In this section, the biaxial strain in the (110) plane was sought at which the minimum direct gap of AlAs (zinc blende) reached 1.79 eV to within 0.01 eV. The runs were made with PBE in GPAW. Calculations could be performed at -1.6, -0.8, 0, +0.8 and +1.6 %, and at these settings alone.

At +1.6 %, the first calculation yielded 1.45 eV.
A value that was too low came from the first run, which had used the outermost setting. This left settings on a single side, and the run with +0.8 % that came next gave 1.60 eV.
A straight line through the two most recent runs met the target at roughly -0.21 %. Since 0 % was the nearest available setting, it was taken next. It gave 1.75 eV.
Since the last step had moved toward the target without reaching it, the search went on to -1.6 %. This gave 1.82 eV.
By a linear estimate through the last two points, the target lay at about -0.91 %. At -0.8 %, the nearest setting that could be used, the result was 1.79 eV.
It fell within the tolerance, so the search stopped at this point.